We search among 13 crystals that contain oxygen for one with a minimum direct gap of 3.0 eV. A difference of 0.1 eV is allowed. Each candidate is calculated in turn with PBEsol in the unnamed plane-wave code.

We already have the formation energy for all candidates from earlier calculations. They are listed below.

```
candidate,structure,formation energy (eV/atom)
Mg4ZnO5,Immm,-2.49
Nb4Cu2O11,C2/m,-2.23
KSbO3,R-3,-1.67
Mg2ZnCdO4,Pmm2,-1.93
NbPb2BiO6,Amm2,-1.66
SrMgO2,P4/mmm,-2.45
Ca2TiSnO6,Fm-3m,-2.67
AlGa2Ag3O6,C2/m,-1.53
Ba3TiSn2O9,P-3m1,-2.62
Li6BrClO2,P4/mmm,-1.82
ZrSnO3,P4mm,-2.47
HfSi2O6,C222,-2.97
Sc2O3,P-3m1,-3.53
```

Among crystals that contain oxygen, a higher formation energy mostly goes with a smaller minimum direct gap. Earlier results show this. It guides our choice.

First we calculate ZrSnO3. Its minimum direct gap is 2.0 eV.

This lies below the target. So we move to a lower formation energy. HfSi2O6 has -2.97 eV/atom and gives 5.2 eV.

Linear estimate puts the formation energy at about -2.63 eV/atom, so Ba3TiSn2O9 (-2.62 eV/atom) is next. It gives 3.0 eV.

This crystal meets the target of 3.0 eV. The search ends after three runs.